# Formation energy among crystals that contain hafnium

The question addressed here is which of 10 crystals that contain hafnium has a formation energy of -3.2779 eV/atom, within 0.1000 eV/atom. The formation energy is calculated for one candidate at a time with r2SCAN in the unnamed code. For all candidates, the mean atomic mass is available beforehand and appears in the table that follows.

```
candidate               mean atomic mass (u)
Hf2CN (Pmmn)                           95.75
HfTiGe2O8 (I-4)                        41.63
Zr2HfN3 (P2_1/m)                       67.16
ZrHfGe2O8 (Cm)                         45.25
Zr4HfO10 (R-3m)                        46.89
Zr3HfN4 (P-6m2)                        63.52
HfSnTe4 (Imma)                        134.60
ZrHf3O8 (P-1)                          62.89
Ba4ZrHf2PbO12 (I4/mmm)                 69.84
HfCo3 (R-3m)                           88.82
```

The choice of candidates rests on earlier findings for crystals that contain hafnium, according to which their mean atomic masses and formation energies mostly increase together.

The first candidate is HfSnTe4, and its formation energy comes out at -0.5302 eV/atom. Because this value is above the target, the next calculation concerns Ba4ZrHf2PbO12, whose mean atomic mass is lower, at 69.84 u. It returns -3.2080 eV/atom. With this value the search is complete, as this crystal meets the requirement.